Finding the strain along [001] under uniaxial stress that gives BaAl4 (I4/mmm) a chosen volume per atom

At which strain along [001] under uniaxial stress does the volume per atom of BaAl4 (I4/mmm) come to 23.730 Å³, within 0.020 Å³? We answer this with r2SCAN calculations in VASP. The search is limited to the settings -1.5, -0.75, 0, +0.75 and +1.5 %.

At 0 %, the first run yields 23.554 Å³.

The value so far is too low. We know that stretching a crystal usually gives it more volume. The next setting is therefore +0.75 %. It gives 23.636 Å³.

A straight line through the last two runs reaches the target at about +1.61 %. The nearest available setting is +1.5 %. It gives 23.716 Å³.

This is within the tolerance. The search ends.